**Band gap among crystals of space group P-43m that contain tellurium**

The question: which of 9 crystals of space group P-43m that contain tellurium has a band gap of 3.2 eV, within 0.1 eV? The band gap is calculated with GLLB-SC in GPAW, for one candidate at a time. The structures were relaxed beforehand with r2SCAN.

The mean atomic mass of each candidate is known in advance. Here it is.

| candidate | mean atomic mass (u) |
|---|---|
| Be4TeSe3 | 50.1 |
| Zn4TeSe3 | 78.3 |
| Mg4Te3Se | 69.9 |
| Cd4TeS3 | 84.2 |
| ZnCd3Te4 | 114.1 |
| Zn3CdTe4 | 102.4 |
| Cd4Te3S | 108.1 |
| Mg3ZnTe4 | 81.1 |
| Mg4TeSe3 | 57.7 |

We use a rule from earlier results for crystals of space group P-43m that contain tellurium. A higher mean atomic mass usually comes with a smaller band gap. This guides the choice.

The first candidate is Cd4Te3S. Its band gap comes out at 1.3 eV. This is below the target. Next comes Mg4Te3Se, whose mean atomic mass is lower: 69.9 u. It gives 4.1 eV. The last two results, joined by a straight line, point to a mean atomic mass of roughly 82.2 u. Next: Mg3ZnTe4 (81.1 u), result 3.2 eV. So this crystal is the one sought. We stop here.